We search 9 point defects in crystals that contain hafnium for one with a change in volume per atom of 1.9 %, within 0.1 %. One candidate at a time is calculated with PBE+D3(BJ) in GPAW. The following table gives the distance to the site's neighbours of the candidates, taken from earlier calculations.

| candidate | crystal structure | defect | mean distance to neighbours (Å) |
|---|---|---|---|
| ZrHf3SeS7 | Cm | Nb-doped, cell of 24 atoms | 2.50 |
| Hf3Te2Se4 | P-3m1 | Br-doped, cell of 36 atoms | 2.76 |
| ZrHfTeSe3 | Pm | Nb-doped, cell of 24 atoms | 2.65 |
| Hf4Te5Se3 | P3m1 | 16.7% P | 2.56 |
| HfSe2 | CdI2 type | 25% P, −1% biaxial strain in the (0001) plane | 2.58 |
| Hf2TiSe3S3 | P3m1 | 16.7% As | 2.58 |
| HfTi4Se10 | P-3m1 | 10% Sb | 2.89 |
| HfTe2 | CdI2 type | In-doped, cell of 27 atoms | 2.96 |
| Zr2HfSeS5 | P3m1 | As-doped, cell of 36 atoms | 2.73 |

The choice is guided by earlier results for point defects in crystals that contain hafnium. In these, the crystals with a larger distance to the site's neighbours mostly also have a larger change in volume per atom.

1. First, As-doped Zr2HfSeS5 is calculated. The result is a change in volume per atom of -0.7 %.
2. Too low. Following the rule of thumb, we pick In-doped HfTe2, with a larger distance to the site's neighbours of 2.96 Å. The result is 1.9 %.

No further crystals need to be checked, because this result is within the tolerance. This crystal is the one that was looked for.